Determination of the uniaxial strain along x that yields a target shortest interatomic distance in K2S (antifluorite)

This study seeks the uniaxial strain along x that brings the shortest interatomic distance of K2S (antifluorite) to 3.177 Å, within 0.004 Å, by means of PBE calculations with the unnamed code. Runs could be performed exclusively at -5.14, -3.11, 0 and +1.54 %, and no intermediate settings were considered.

The search starts at 0 % and returns 3.231 Å.
The current value is too high. As stretching a crystal usually moves its atoms apart, the appropriate next setting is −5.14 %, for which the calculation returned 3.177 Å.
The value thus meets the target of 3.177 Å within the stated tolerance, and the search ends here after two runs.